## Selecting from crystals of four elements by volume per atom

Which of 14 crystals of four elements has a volume per atom of 9.763 Å³, to within 0.600 Å³? We calculate the volume per atom with rVV10 in the unnamed plane-wave code, one candidate at a time. The table below gives the known mean atomic mass of each candidate.

```
candidate   structure  mean atomic mass (u)
GaGeBi3Te7       P3m1                 138.5
ZnHgSn2Se4     P4/nmm                 102.4
AgCNO              Pm                  37.5
Ge2BiSbS5         R3m                  70.7
MoSnSeS3         P3m1                  65.0
VPtSnS6            Cm                  61.9
AlInTe2Se         R3m                  95.2
H4C9N2O          C2/m                   9.8
ZnIn2P2Cl2        R3m                  61.1
ScTaPb2O6        Pmm2                  73.6
CdSnTeSe2         R3m                 103.3
CuAgAuSn         Pmmm                 121.8
GaInSbN           R3m                  80.1
MgGe2PbO5        P3m1                  50.8
```

Earlier results for crystals of four elements show that those with a higher mean atomic mass mostly have a larger volume per atom. This guides the choice of the next candidate. The first candidate is CdSnTeSe2, with a volume per atom of 27.675 Å³. The result lies above the target. We therefore move to H4C9N2O, with a lower mean atomic mass of 9.8 u, and obtain 9.592 Å³. This result is within the tolerance of the target value, so the search stops, having needed two runs.